The band gap of ZnHgS2 (P3m1) depends on the biaxial strain in the (11-20) plane. Target: 0.217 eV, tolerance 0.009 eV. Each run is a PBEsol calculation in VASP 6.6.1. Runs are possible at -1, 0, +1 and +2 % only.

First run, at -1 %: 0.402 eV.

The first run used a setting at the end of the range. Its result was too high. Only settings on one side remain. The next run uses +1 %. It gives 0.303 eV.

By a straight line through the last two results, the target lies at about +2.7 %. Closest setting: +2 %. It gives 0.213 eV.

0.213 eV at +2 % is close enough to 0.217 eV. The search ends after three runs.